The search for a given band gap among crystals that contain silicon

This section searches 11 crystals that contain silicon for one whose band gap equals 2.2 eV, allowing a deviation of 0.2 eV. Each candidate is calculated separately in VASP with RPBE+D3.

The mean nearest-neighbour distance of each candidate is known from earlier calculations and is listed in the following table.

```
candidate,structure,mean nearest-neighbour distance (Å)
SiGeO4,C2,1.6980
SiO2,rutile,1.7743
Si2GeC,R3m,2.0463
Si2GeSnO8,P1,1.7136
ZnCdSiS4,Imma,2.3648
SnSiO4,C2,1.7742
LiAlSi,P4/nmm,2.5677
Si3GeO8,Immm,1.7897
Zn2Cd2SiGeS8,C2/m,2.3828
ZnSiN2,P-6m2,1.8196
SiC,P6_3mc,1.8904
```

As earlier results for crystals that contain silicon show, those with a larger mean nearest-neighbour distance mostly have a smaller band gap, and this relationship informs the order in which candidates are examined. The search begins with Si2GeSnO8, for which the calculation gives 3.1 eV. Since the result exceeds the target, the next candidate is chosen with a larger mean nearest-neighbour distance. This is SiC, with a mean nearest-neighbour distance of 1.8904 Å, and its calculation yields 2.2 eV. As this value is within the tolerance of the target, the search is concluded, and this crystal is the one sought.